CaCu5 (P6/mmm): finding the share of Cu replaced by Pt for a given density

Search for the share of Cu replaced by Pt that brings the density of CaCu5 (P6/mmm) to 15.98 g/cm³, within 0.40 g/cm³. The values are calculated with PBEsol in VASP. The set of possible settings is fixed. It consists of 0, 20, 60, 80 and 100 %.

Start at 80 %. Result: 14.30 g/cm³. This is too low. One run does not show the direction. A second run at 100 % gives 15.77 g/cm³. That meets the tolerance, and the search stops after two runs.